**Required share of Se replaced by Te for a target lattice parameter a in Zr2SeN2 (P6_3/mmc)**

We need the share of Se replaced by Te that brings the lattice parameter a of Zr2SeN2 (P6_3/mmc) to 3.651 Å, within 0.002 Å. Runs are made with PET-OMAD-S in UPET 0.3.1. We can run at 0, 25, 50, 75 and 100 % and at no other setting.

Run 1 at 100 % gives 3.668 Å. Too high on the first run, which used an end setting. The remaining settings all lie on one side. Next: 75 %. Result: 3.659 Å. A linear estimate puts the target near 53 %. The run at 50 %, the nearest available, gives 3.650 Å. The target was 3.651 Å. This result is within the tolerance, so the search stops.